### Finding the biaxial strain in the (111) plane that gives HfOs (CsCl type) a chosen strain normal to the plane

For HfOs (CsCl type), we search for the biaxial strain in the (111) plane that brings the strain normal to the plane to 1.0 %, accepting any result within 0.2 %. All runs use rev-vdW-DF2 in CP2K. Runs are available at -2, -1, +1 and +2 % and at no other settings.

We begin at -2 % and obtain 1.9 %. The value obtained so far is too high. Since a crystal that is stretched in a plane usually gets thinner across it, the next run uses +1 %, which gives -0.8 %. From the last two results, a linear estimate places the target at roughly -1.0 %. The run at -1 %, the nearest available setting, yields 0.9 %. With this result inside the tolerance, we stop after three runs.